This section searches 10 crystals of space group Pm for an effective electron mass of 0.259 mₑ, within 0.010 mₑ. Calculations are done individually with GPAW, using PBEsol.

Values of minimum direct gap for each candidate, from earlier calculations, are listed below.

```
candidate    minimum direct gap (eV)
Mg2Zn2Te3S                       0.5
Mg4ZnCdAs4                       0.5
In4TeSeS2                        1.1
Mg3CdHgSe4S                      0.7
ZnCd3S4                          1.1
Cd3HgSeS3                        0.4
Ge2SeSO6                         2.7
CdSnH2O4                         1.1
Cd6Te3Se2S                       0.4
Mg2Sn2SeS3                       0.6
```

Among crystals of space group Pm, a larger minimum direct gap has mostly been found together with a larger effective electron mass in earlier results. This trend is used to select candidates. The search starts with Mg2Zn2Te3S, which gives 0.124 mₑ. Too low. Moving to a larger minimum direct gap, the next run is In4TeSeS2 (minimum direct gap 1.1 eV), with a result of 0.257 mₑ. This meets the target of 0.259 mₑ, so the search ends with this crystal after two runs.